### Finding the pressure that gives BaNi2As2 (I4/mmm) a set lattice parameter c

At which pressure does the lattice parameter c of BaNi2As2 (I4/mmm) come to 11.733 Å, within 0.030 Å? We find out with PBE in VASP. The runs exist for 0, 1.5, 3 and 6 GPa, and for no other settings.

The search starts at 0 GPa, with a result of 11.895 Å. Physics points the way here: pressure usually shortens the lattice parameters. With the value too high, we pick 1.5 GPa. The result is 11.750 Å. That is close enough to 11.733 Å, and we stop here after two runs.